**Adjusting share of C replaced by Si in C (diamond) until the lattice parameter a matches the target**

Using PET-OMAD-S in UPET 0.3.1, I vary the share of C replaced by Si until the lattice parameter a of C (diamond) is 5.42 Å to within 0.09 Å. For this, I am restricted to runs at 0, 50, 87.5 and 100 %.

The first run, at 87.5 %, gives 5.16 Å. The value is below the target. To find out which way to move, I ran 100 %, which gives 5.43 Å.

Close enough to 5.42 Å. Search done. Interpolated between the runs, the setting for exactly 5.42 Å is about 99.5 %.